Finding the strain along [0001] under uniaxial stress that gives Ga2AsP (R3m) the minimum direct gap we want

The question here is simple: which strain along [0001] under uniaxial stress gives Ga2AsP (R3m) a minimum direct gap of 0.666 eV, to within 0.010 eV? We answer it step by step with PBE calculations in FLEUR. We are limited to a fixed set of settings here, namely 0, +0.8, +1.6 and +2.4 %, so no other values can be chosen.

At 0 %, the first run comes out at 0.726 eV.
Our first run sat at one end of the range of settings, and the value it gave was too high. The only way forward is towards the other end, so we try +1.6 % next and obtain 0.598 eV.
If we draw a straight line through the last two results, it meets the target at roughly +0.75 %. We therefore run at +0.8 %, the closest available setting, and get 0.665 eV.
This is near enough to 0.666 eV, so we stop after three runs.

The runs discussed above are collected in the table below, in the order in which they were carried out.

\begin{tabular}{lr}
\hline
strain (\%) & minimum direct gap (eV) \\
\hline
0 & 0.726 \\
1.6 & 0.598 \\
0.8 & 0.665 \\
\hline
\end{tabular}